We have 8 sheets that contain tantalum and want the one whose electron affinity is 3.8 eV, give or take 0.1 eV. Using PBE in CP2K, we compute the electron affinity candidate by candidate.

For reference, these are the band gaps of the candidates from earlier calculations.

```
candidate    band gap (eV)
TaIBrO               0.938
TaReS4               1.172
Ta2PdS6              0.000
TaNbSe2S2I4          1.400
TaSeSI2              1.327
TaRhSe4              0.196
TaRhS4               0.503
TaReSe4              1.117
```

Earlier results for sheets that contain tantalum show that those with a larger band gap mostly have a smaller electron affinity. We use this to guide the choice.

We begin with TaRhSe4, which gives 4.9 eV. That is too high, so next we take a crystal with a larger band gap: TaIBrO, whose band gap is 0.938 eV. It gives 4.1 eV. The last two results, joined by a straight line, suggest a band gap of about 1.216 eV. Nearest among the rest is TaReS4 with 1.172 eV, and it comes out at 4.5 eV. This goes against the rule of thumb: TaReS4 takes us further from the target. The band gap is only part of the story, so we keep looking. Since the result is above the target, we pick TaNbSe2S2I4, with a larger band gap of 1.400 eV. Result: 3.8 eV. TaNbSe2S2I4 meets the target with 3.8 eV, after four runs in total.